# A search over crystals that contain sodium for a chosen value of minimum direct gap

Among 11 crystals that contain sodium, we look for one with a minimum direct gap of 7.534 eV, within 0.200 eV. The minimum direct gap is calculated with HSE06 in VASP for one candidate after another. The crystal structures used here had been relaxed beforehand with PBEsol. Before any calculation, we already know the mean atomic mass of each candidate, as listed below.

```json
[
  {"candidate": "NaAl2AgTe4", "structure": "I-4", "mean atomic mass (u)": 87},
  {"candidate": "Na2S", "structure": "antifluorite", "mean atomic mass (u)": 26},
  {"candidate": "Na6CdCl8", "structure": "Fm-3m", "mean atomic mass (u)": 36},
  {"candidate": "NaLaHf2O6", "structure": "Amm2", "mean atomic mass (u)": 61},
  {"candidate": "Na2HfMoO6", "structure": "R3", "mean atomic mass (u)": 42},
  {"candidate": "Na6S2ClO8F", "structure": "Fm-3m", "mean atomic mass (u)": 21},
  {"candidate": "Cs2NaScF6", "structure": "Fm-3m", "mean atomic mass (u)": 45},
  {"candidate": "NaAgI2O6", "structure": "Pc", "mean atomic mass (u)": 48},
  {"candidate": "Cs2NaScI6", "structure": "Fm-3m", "mean atomic mass (u)": 110},
  {"candidate": "NaTi2BiO6", "structure": "I-42m", "mean atomic mass (u)": 42},
  {"candidate": "NaBH4", "structure": "P4_2/nmc", "mean atomic mass (u)": 6}
]
```

To choose the next candidate, we use a trend seen in earlier results for crystals that contain sodium: where the mean atomic mass is higher, the minimum direct gap is mostly smaller.

We begin with NaTi2BiO6, for which the calculation gives 3.600 eV. Too low, then, and so the next candidate should have a lower mean atomic mass. We take NaBH4 (6 u) and find 7.584 eV. The search is finished, since this crystal comes close enough to 7.534 eV. It took two runs.